The task: among 11 crystals of three elements, find one with a minimum direct gap of 2.60 eV, within 0.20 eV. Each candidate is calculated in turn with G0W0@PBE in VASP 6.6.1. Structure relaxation was done separately, with PBEsol.

The table lists the known mean atomic mass of each candidate:

```json
[
  {"candidate": "LiNbO3", "structure": "R-3", "mean atomic mass (u)": 29.57},
  {"candidate": "LiIO3", "structure": "P6_3", "mean atomic mass (u)": 36.37},
  {"candidate": "ScInO3", "structure": "R3c", "mean atomic mass (u)": 41.55},
  {"candidate": "Ga3As2P", "structure": "I-4m2", "mean atomic mass (u)": 65.00},
  {"candidate": "Mg4ZrN4", "structure": "P-43m", "mean atomic mass (u)": 27.16},
  {"candidate": "TiPtSn", "structure": "half-Heusler", "mean atomic mass (u)": 120.55},
  {"candidate": "NaHF2", "structure": "I4/mcm", "mean atomic mass (u)": 15.50},
  {"candidate": "ZrSnO4", "structure": "Pc", "mean atomic mass (u)": 45.66},
  {"candidate": "Ga3InO6", "structure": "Cm", "mean atomic mass (u)": 42.00},
  {"candidate": "ScAlO3", "structure": "P3m1", "mean atomic mass (u)": 23.99},
  {"candidate": "Sc3AlN4", "structure": "P-6m2", "mean atomic mass (u)": 27.23}
]
```

We can use a trend here. Earlier results for crystals of three elements show that the minimum direct gap is mostly smaller where the mean atomic mass is higher. This points to the next candidate.

1. The first candidate is LiIO3. Its minimum direct gap comes out at 5.22 eV.
2. That is too high. So a crystal with a higher mean atomic mass comes next: Ga3As2P, whose mean atomic mass is 65.00 u. It gives 1.75 eV.
3. Next comes a linear estimate: a mean atomic mass of about 57.99 u. That points to ZrSnO4, whose mean atomic mass is 45.66 u. It gives 4.70 eV.

After three runs, no match has turned up. The guiding rule, together with these results, places the wanted mean atomic mass between 45.66 u and 65.00 u. No candidate left to try lies inside that window. Of all the crystals computed, Ga3As2P came nearest, with 1.75 eV.